# Picking one of the crystals that contain molybdenum by its Young's modulus

The task is to pick out, from 15 crystals that contain molybdenum, a crystal whose Young's modulus is 392.92 GPa within 10.00 GPa. Each candidate is calculated in turn with r2SCAN, using the unnamed plane-wave code.

We already have the formation energy of each candidate from earlier calculations. I have listed them here:

\begin{tabular}{lr}
\hline
candidate & formation energy (eV/atom) \\
\hline
Mo2GeC (P-6m2) & 0.00 \\
TiMoN (I4\_1md) & -0.91 \\
MoSi2 (P6\_222) & -0.44 \\
TaNbMo (P3m1) & -0.08 \\
TiMoN2 (P6\_3/mmc) & -1.08 \\
W2MoC3 (P-6m2) & -0.23 \\
TiMo3 (Cmmm) & -0.06 \\
Hf3MoN4 (P-6m2) & -1.37 \\
VNi4Mo (Pmmn) & -0.14 \\
NbMoSiC (P-6m2) & -0.39 \\
Mo2SbP (P-6m2) & -0.19 \\
AgMo3 (Pm-3n) & 0.43 \\
Ta2Mo2CN (I-4m2) & -0.49 \\
TaNbMo2 (Cmmm) & -0.09 \\
Ta5Mo3N8 (Amm2) & -0.89 \\
\hline
\end{tabular}

In earlier results for crystals that contain molybdenum, the ones with a higher formation energy were mostly the ones whose Young's modulus was lower, and that guided the order of the search.

I started with NbMoSiC, which gave 294.67 GPa. Too low, so the search moved to a lower formation energy. The next candidate, Ta5Mo3N8 with -0.89 eV/atom, gave 491.27 GPa. Drawing a straight line through the last two results, the target should lie near a formation energy of -0.64 eV/atom. The closest remaining candidate is Ta2Mo2CN (-0.49 eV/atom), which gave 393.69 GPa. Since that is close enough to 392.92 GPa, this crystal is the one the search was meant to find, and the search ends after three runs.